Our target is a minimum direct gap of 3.224 eV for Si2GeN4 (Imma), within 0.006 eV. We vary the biaxial strain in the (001) plane and calculate each setting with HSE06@PBE in GPAW. Before these calculations, we relax the crystal structures with PBEsol. We treat the settings as a discrete list: -1.6, -0.8, 0, +0.8 and +1.6 %. A run at any value outside this list is not possible.

Our first setting is 0 %. It gives 3.156 eV.

The result is below the target. To find the direction, we run at -0.8 % as well, and obtain 3.192 eV.

A linear estimate from the last two runs points to about -1.51 %. We run at -1.6 %, the closest setting we have, and get 3.228 eV.

We stop here: -1.6 % gives 3.228 eV, close enough to 3.224 eV, and the search takes three runs.